## A target band gap among crystals of space group I-42d

Goal: a band gap of 3.485 eV, within 0.200 eV, among 11 crystals of space group I-42d. Method: HSEsol in VASP, applied to one candidate after another. Structure relaxation was done separately, with PBEsol.

The candidates and their known mean atomic mass:

| candidate | mean atomic mass (u) |
|---|---|
| SnS2 | 61 |
| LiGaSe2 | 59 |
| NaGaSe2 | 63 |
| InCuSe2 | 84 |
| MgSiAs2 | 51 |
| KGaSe2 | 67 |
| GeS2 | 46 |
| ZnSnSb2 | 107 |
| SiO2 | 20 |
| Y2AsPO8 | 34 |
| TlCuSe2 | 106 |

The trend holds within crystals of space group I-42d. Earlier results link a higher mean atomic mass to a smaller band gap in most cases. So the mean atomic mass guides the choice. We calculate InCuSe2 first. Its band gap is 0.665 eV. The result is too low. MgSiAs2 has a lower mean atomic mass, namely 51 u. It comes out at 1.716 eV. The last result is too low. So the next candidate has a lower mean atomic mass: Y2AsPO8, at 34 u. It gives 6.091 eV. Drawing a straight line through the last two results gives about 44 u for the mean atomic mass. Of those left, GeS2 (46 u) is nearest: 3.441 eV. That crystal meets the target of 3.485 eV. The search ends after four runs.